The search covers 9 crystals that contain lithium, with the goal of a formation energy of −0.4284 eV/atom within 0.0900 eV/atom. One candidate at a time is calculated with r2SCAN, run in the unnamed plane-wave code.

The volume per atom of each candidate is already known from earlier calculations and is listed in the table below.

| candidate | volume per atom (Å³) |
|---|---|
| Li4Cd2CS2 (P4/mmm) | 15.56 |
| Na2Li (I4/mcm) | 32.90 |
| Li3PO4 (Pmn2_1) | 9.58 |
| LiOsO3 (R-3c) | 9.77 |
| LiAsF6 (R-3) | 13.32 |
| K3Li3Bi2 (P-6m2) | 34.33 |
| Li2YSbTe3Se (Pm) | 27.79 |
| LiTaInP3 (Ama2) | 22.62 |
| CaLiMg3B3N6 (R-3m) | 10.62 |

In earlier results for crystals that contain lithium, candidates with a larger volume per atom have mostly had a higher formation energy. This is used here to narrow the choice.

Starting with Li2YSbTe3Se, we obtain −1.1051 eV/atom. Since the last result is too low, K3Li3Bi2 is chosen next for its larger volume per atom of 34.33 Å³. The calculation gives −0.3995 eV/atom. This crystal meets the requirement, and the search is complete after two runs.